The question is at which biaxial strain in the (001) plane the volume per atom of Zn2SeS (P-4m2) reaches 21.08 Å³, within 0.02 Å³. Calculations with PBE+D3(BJ) in GPAW answer it. No runs can be made at settings other than -1, 0, +1 and +2 %.

The search starts at 0 %. The result is 20.92 Å³. The last result was too low. It follows from physics that stretching a crystal usually gives it more volume. The search accordingly proceeds to +2 %. The run gives 21.22 Å³.

By a straight line through the last two points, the target lies near +1.1 %. +1 % is the nearest setting available. It yields 21.08 Å³. This value is within the tolerance around the target of 21.08 Å³. The search is complete after three runs.